PBE calculations in GPAW 26.7.0, one candidate at a time, seek a mean nearest-neighbour distance of 1.862 Å (within 0.030 Å) among 12 crystals of space group P6/mmm.

Already known for all candidates is the mean atomic mass:

| candidate | mean atomic mass (u) |
|---|---|
| CaZrIr6Si4 | 116 |
| LaPd2Ge3 | 95 |
| SrAu2 | 161 |
| TiC2 | 24 |
| HfBe5 | 37 |
| ScCo6Ge6 | 64 |
| BaZrIr6Si4 | 125 |
| Zn4NiCu | 64 |
| LaGa3Pd2 | 93 |
| WSi2 | 80 |
| ZrCr3B2 | 45 |
| KAs4BrO6 | 43 |

The choice is guided by earlier results for crystals of space group P6/mmm: where the mean atomic mass is higher, the mean nearest-neighbour distance is mostly larger as well.

1. ScCo6Ge6 comes first and gives 2.456 Å.
2. Too high, hence a lower mean atomic mass. TiC2, at 24 u, gives 1.852 Å.

The result is within the tolerance, and this crystal is the one sought.